A survey of crystals of 6 elements for a chosen formation energy

Out of 14 crystals of 6 elements, we look for a crystal whose formation energy comes to -0.56 eV/atom, allowing 0.10 eV/atom. Its formation energy is computed candidate by candidate with MACE-MPA-0 in MACE.

The table below lists, for each candidate, the volume per atom obtained in earlier calculations.

| candidate | structure | volume per atom (Å³) |
|---|---|---|
| Cu4Hg2GePbSe2S6 | Cm | 22.5 |
| SnPbBiSbCl2O4 | Cm | 19.8 |
| CaLi2MgAsPO8 | P3 | 11.3 |
| Al2InBSb2AsP | Pmm2 | 24.2 |
| SnPbBiSbCl2O4 | Amm2 | 19.9 |
| Ba2Sr2Zr2SnPbO12 | P-4m2 | 15.2 |
| Ba3Zn3AsPTeO14 | P3 | 15.4 |
| KLi2Ta2Nb2AgO12 | R3 | 12.5 |
| Al2InBSb2AsP | Pm | 24.2 |
| Y2Sc4AlGa3In2N12 | C2 | 11.7 |
| Mg3Cd2Hg5TeSeS8 | Pm | 27.2 |
| NaSrLaTi4PbO12 | P-42m | 12.1 |
| Mg6Cd2Hg2TeSeS8 | Pm | 26.0 |
| SrLi2MgAsPO8 | P3 | 11.6 |

The choice of candidates is guided by what earlier results show for crystals of 6 elements, namely that those with a larger volume per atom mostly have a higher formation energy.

We start with NaSrLaTi4PbO12, for which the calculation gives -3.02 eV/atom. Because the last value is too low, the next candidate should have a larger volume per atom. Mg6Cd2Hg2TeSeS8, at 26.0 Å³, is chosen and yields -0.94 eV/atom. The result falls short of the target. We therefore choose Mg3Cd2Hg5TeSeS8, with its larger volume per atom of 27.2 Å³, and the calculation gives -0.58 eV/atom. This is within the tolerance around the target of -0.56 eV/atom, so the crystal sought has been found.